# The shear modulus of crystals of space group P4/mmm: selection of a crystal with the wanted value

The search covers 11 crystals of space group P4/mmm, with a target shear modulus of 91.4 GPa and a tolerance of 3.0 GPa. Calculations are made with SevenNet-l3i5 in SevenNet, one candidate at a time.

The mean nearest-neighbour distance of each candidate is known from earlier calculations and is listed below.

| candidate | mean nearest-neighbour distance (Å) |
|---|---|
| Cu7Ir | 2.565 |
| Ca2AgGe | 3.186 |
| FeNiIr2 | 2.550 |
| Fe2Ni5Pt | 2.508 |
| Ca6SiSnO2 | 2.587 |
| Hg4Te2SeS | 2.885 |
| TiGaCu6 | 2.586 |
| RbLaHf2O6 | 2.230 |
| MnZn2Cu | 2.636 |
| Co9PdPt2 | 2.567 |
| V2MnFe | 2.483 |

In choosing among the candidates, use is made of the observation that, for crystals of space group P4/mmm, a larger mean nearest-neighbour distance mostly goes with a lower shear modulus.

First, TiGaCu6 is calculated. Its shear modulus is 32.9 GPa.

The result is too low. V2MnFe, whose mean nearest-neighbour distance is smaller at 2.483 Å, follows and gives 41.2 GPa.

Too low. A smaller mean nearest-neighbour distance is chosen next, that of RbLaHf2O6 (2.230 Å), which yields 89.9 GPa.

With three runs made in total, this crystal is identified as the one sought.